The task was to identify which of 15 films with (11-20) faces has an ionisation energy of 6.577 eV within 0.100 eV. The ionisation energy was computed successively for individual candidates with HSE06 in VASP 6.6.1. The structures entering these calculations had been optimized with r2SCAN.

The band gap of each candidate, known from earlier calculations, is listed in the following table.

```
candidate         crystal structure   film  band gap (eV)
LaLuO3(11-20)                  P3m1  7.5 Å           3.86
MnZnS2(11-20)                  P3m1  5.8 Å           2.79
ZnCdO2(11-20)                   R3m  6.9 Å           2.20
SnPb2Se3(11-20)               P-3m1  4.3 Å           1.87
Zr2HfS6(11-20)                P-3m1  4.7 Å           1.18
LiTaO2(11-20)              P6_3/mmc  4.3 Å           0.34
InAgSe2(11-20)                 R-3m  3.9 Å           3.30
ZnIn4P4S(11-20)                 R3m  6.2 Å           1.34
GaInSb2(11-20)                  R3m  6.8 Å           0.65
Al4GaAsP4(11-20)                R3m  7.8 Å           2.04
Ga2BAs3(11-20)                 P3m1  7.7 Å           1.43
NaBiO3(11-20)                   R-3  8.4 Å           2.41
ScAl3N4(11-20)                 P3m1  4.8 Å           2.96
B5SbAs4(11-20)                  R3m  6.9 Å           1.12
TiO2(11-20)                  P6_222  6.7 Å           4.26
```

Earlier results establish a tendency within films with (11-20) faces: those with a larger band gap mostly have a higher ionisation energy. The candidates were chosen with this in mind.

1. The search started with Ga2BAs3(11-20), whose ionisation energy comes out as 5.402 eV.
2. With the value below the target, the search moved to NaBiO3(11-20), a crystal with a larger band gap (2.41 eV), which gives 8.117 eV.
3. Linear estimation from the two most recent results points to a band gap of about 1.85 eV. Among the remaining crystals, SnPb2Se3(11-20), with 1.87 eV, is closest and gave 5.016 eV.
4. A straight line through the two most recent results meets the target at a band gap near 2.14 eV. The nearest remaining candidate, ZnCdO2(11-20) with 2.20 eV, gives 6.627 eV.

With the tolerance met, this crystal is identified as the one sought.